The aim of this series of runs is to find the biaxial strain in the (0001) plane at which the volume per atom of ZnCdSe2 (P3m1) reaches 24.72 Å³, within 0.06 Å³. Each run is a Stillinger-Weber calculation in LAMMPS. Calculations in this data set can be run only at -3.6, -2.4, -1.2 and 0 %, and no intermediate settings are available.

Starting at 0 %, the value obtained is 25.08 Å³. The result up to here was too high. Given that stretching a crystal usually gives it more volume, the appropriate next setting was -1.2 %, and it gave 24.69 Å³.

This meets the target of 24.72 Å³ within the tolerance, and the search stopped after two runs in total. If the runs are interpolated, exactly 24.72 Å³ is expected at about -1.11 %.